The aim is to find the biaxial strain in the (010) plane at which the density of ScInCu2O4 (C2/m) reaches 5.42 g/cm³, within 0.01 g/cm³. This is determined by calculations with SevenNet-l3i5 in SevenNet 0.13.0. The set of admissible settings is restricted to -4.5, -3, -1.5 and 0 %.

A first calculation is carried out at −3 %. It gives 5.49 g/cm³.

The present value is too high. As stretching a crystal usually lowers its density, the appropriate next setting is −1.5 %. The calculation at this setting gives 5.42 g/cm³. As this lies within the tolerance, the search terminates here.